**The effective electron mass of crystals of space group P-4m2 and a search for a target value**

We look for an effective electron mass of 0.4 mₑ, within 0.1 mₑ, among 9 crystals of space group P-4m2. The effective electron mass is calculated with PBEsol in VASP, one candidate at a time. Here is the minimum direct gap of each candidate, as found in earlier calculations.

| candidate | minimum direct gap (eV) |
|---|---|
| TaBiO4 | 1.287 |
| Al3GaSb2As2 | 0.744 |
| PtSnS4 | 1.584 |
| Cd4Te3Se | 0.516 |
| NaLiHgTe2 | 0.326 |
| La2I2NCl | 1.405 |
| ZrHfGe2O8 | 3.238 |
| Zr3HfS8 | 0.749 |
| HfSi3C4 | 0.833 |

Earlier results give us a rule of thumb for crystals of space group P-4m2. When the minimum direct gap is larger, the effective electron mass is mostly larger too. This guides which candidate we try.

First up is La2I2NCl, with an effective electron mass of 0.6 mₑ. That is too high. So next we pick a crystal with a smaller minimum direct gap: HfSi3C4, at 0.833 eV. It gives 0.4 mₑ. The search is over after two runs: this crystal is the one we were looking for.